### The band gap of crystals of space group Cm and a search for a chosen value

Which of 10 crystals of space group Cm has a band gap of 1.1 eV, within 0.1 eV? To find out, we calculate the band gap with SCAN in VASP 6.6.1, one candidate at a time.

Before starting, it helps to look at the formation energy of the candidates, which earlier calculations have already provided.

```
candidate   formation energy (eV/atom)
AlInSe3                        -0.7350
Al3GaIn4N8                     -0.6742
Sn4Pb2Se5S                     -0.4538
AlInO3                         -2.4648
Si2Ge3Sn3                       0.1724
AlInS3                         -0.9532
YAl3In4N8                      -0.8112
Si4GeSn3                        0.2264
Ge5Sn3                          0.1167
Si5Sn3                          0.2434
```

To choose among the candidates, we relied on a trend seen in earlier results for crystals of space group Cm: a higher formation energy mostly goes with a smaller band gap.

We begin the search with Si2Ge3Sn3 and obtain a band gap of 0.0 eV. This is too low, so we next take a crystal with a lower formation energy: YAl3In4N8, whose formation energy is -0.8112 eV/atom. It gives 1.3 eV. From a linear estimate based on the last two results, a formation energy of about -0.6599 eV/atom should reach the target. The best match left is Al3GaIn4N8, at -0.6742 eV/atom, which gives 1.1 eV. This crystal is therefore the one we set out to find, with 1.1 eV as the target, and no further candidates needed checking.